### Matching a required volume per atom within a set of crystals of space group R32

From 11 crystals of space group R32, a crystal is to be identified whose volume per atom is 21.730 Å³, within 0.600 Å³. The volume per atom is obtained one candidate at a time from PBEsol calculations in VASP. The candidates are listed below together with their known mean atomic mass.

```
candidate,mean atomic mass (u)
CdSnS3,65.46
In5Sn,115.47
Y2ZrPbO6,57.22
BaZrAl2O6,37.85
LiNbO3,29.57
Co5Mo3,72.81
La3AlO6,53.97
SrTiAl2O6,28.54
Ba2SrPt3Sb3,145.87
Ta3Nb3Sn2,132.37
LuAlO3,49.99
```

Earlier results for crystals of space group R32 show that those with a higher mean atomic mass mostly have a larger volume per atom. This guides the choice of candidates. Starting with In5Sn, the calculated volume per atom is 25.889 Å³. The result lies above the target. The next choice is therefore CdSnS3, whose mean atomic mass of 65.46 u is lower. Its result is 21.992 Å³. The result matches the target of 21.730 Å³ within the tolerance, so this crystal is the one looked for, found after two runs.